Which of 9 films that contain lanthanum has a density of states near the Fermi level of 0.667 states/eV per atom, within 0.040 states/eV per atom? Candidates are run in turn with PBE in Quantum ESPRESSO.

The mean nearest-neighbour distance of each candidate is known from earlier calculations and is listed below.

| candidate | crystal structure | film | mean nearest-neighbour distance (Å) |
|---|---|---|---|
| BaLaBi(010) | Imm2 | 7.8 Å | 3.4840 |
| Ca2LaY(0001) | – | 9 Å, Ca at the surface | 3.5479 |
| LaAu2Si2(100) | I4/mmm | 8.8 Å | 2.6301 |
| LaCoSi(100) | P4/nmm | 10.1 Å | 2.4775 |
| La2CuO4(100) | I4/mmm | 10.0 Å | 2.1611 |
| La3Y(0001) | P6_3/mmc | 12.0 Å | 3.5671 |
| La3Ga(111) | Cu3Au type | 5.7 Å | 3.1483 |
| LaScSi(100) | I4/mmm | 6.5 Å | 2.9177 |
| LaPd2Si2(100) | I4/mmm | 8.6 Å | 2.5788 |

Earlier results for films that contain lanthanum show that those with a larger mean nearest-neighbour distance mostly have a higher density of states near the Fermi level. This guides the choice of candidates.

Run 1: LaScSi(100), 1.571 states/eV per atom.

The value exceeds the target. Next is La2CuO4(100), which has a smaller mean nearest-neighbour distance (2.1611 Å). Result: 0.195 states/eV per atom.

Fitting a straight line to the last two results gives a mean nearest-neighbour distance near 2.4206 Å. LaCoSi(100), with 2.4775 Å, is closest among those left and returns 0.561 states/eV per atom.

The last two results, joined by a straight line, point to a mean nearest-neighbour distance of roughly 2.5691 Å. Next: LaPd2Si2(100) (2.5788 Å), result 0.647 states/eV per atom.

The search ends here with this crystal. Total: four runs.